Among 11 films that contain molybdenum, we looked for a crystal with a surface energy of 2.080 J/m², within 0.050 J/m². Each candidate was calculated separately with PET-MAD-S 1.6 in UPET 0.3.1. The table below gives the mean nearest-neighbour distance for each candidate, taken from calculations made earlier.

```
candidate        crystal structure    film  mean nearest-neighbour distance (Å)
In2MoO6(001)              P4_2/mnm  19.3 Å                                1.960
WMo(100)                      C2/m  13.3 Å                                2.684
MoB(110)                  I4_1/amd   5.5 Å                                2.049
VMoN2(10-10)                 P-3m1   7.2 Å                                2.025
IrMo(100)                     Pmma   6.7 Å                                2.651
NbMoN2(11-20)                 P3m1   5.8 Å                                2.069
Ti3MoN2(010)                  Imm2   4.1 Å                                2.013
MoAs(010)                     Pnma  10.1 Å                                2.477
Ti3MoSi2C6(100)                 C2  14.5 Å                                1.915
MoSi2(0001)                 P6_222   8.8 Å                                2.515
W2MoSi6(001)                  C222   6.6 Å                                2.548
```

Previous results for films that contain molybdenum pointed to a higher surface energy in those with a larger mean nearest-neighbour distance, and this served as the guide for the search.

The search began with MoSi2(0001). Its surface energy was calculated as 1.914 J/m².

That was too low, so a crystal with a larger mean nearest-neighbour distance came next: IrMo(100), whose mean nearest-neighbour distance was 2.651 Å. It gave 2.938 J/m².

A linear estimate based on the last two results gave a mean nearest-neighbour distance of about 2.537 Å. W2MoSi6(001), with 2.548 Å, came nearest of the candidates left and gave 2.047 J/m².

With this result close enough to 2.080 J/m², the search among the crystals was complete.